Task: search 12 crystals of three elements for an effective electron mass of 0.537 mₑ within 0.050 mₑ, running LDA in GPAW for one candidate at a time. Structures: relaxed with PBEsol before the calculations reported here. From earlier calculations, the candidates have the following values of band gap.

| candidate | band gap (eV) |
|---|---|
| ScInN2 (P3m1) | 1.2 |
| LiGaO2 (I4_1/amd) | 3.3 |
| CuAg3S2 (Ibam) | 0.7 |
| Li2PbO3 (Cmc2_1) | 1.1 |
| K2SnSe3 (P-1) | 1.4 |
| Si4SnC5 (Imm2) | 0.9 |
| ZnSnO3 (R-3) | 1.3 |
| PbPS3 (P2_1/c) | 2.0 |
| TiGeO4 (C2) | 4.0 |
| LiTaO3 (R3c) | 3.7 |
| TiZnO3 (C2/m) | 3.0 |
| AlGa3O6 (Cm) | 2.6 |

Earlier results for crystals of three elements show that a larger band gap mostly goes with a larger effective electron mass. This guides the choice.

Calculating Li2PbO3 first yields an effective electron mass of 0.439 mₑ.

To bring the value up, we choose a larger band gap. ScInN2 has 1.2 eV and gives 0.201 mₑ.

The value for ScInN2 is further off than before, against the rule of thumb. Band gap is not all that matters, and the search continues. To bring the value up, we choose a larger band gap. K2SnSe3 has 1.4 eV and gives 0.287 mₑ.

A straight line through the last two results puts the target at a band gap of about 2.0 eV. Of the crystals left, PbPS3 comes nearest (2.0 eV), and it gives 0.546 mₑ.

This crystal meets the tolerance and ends the search.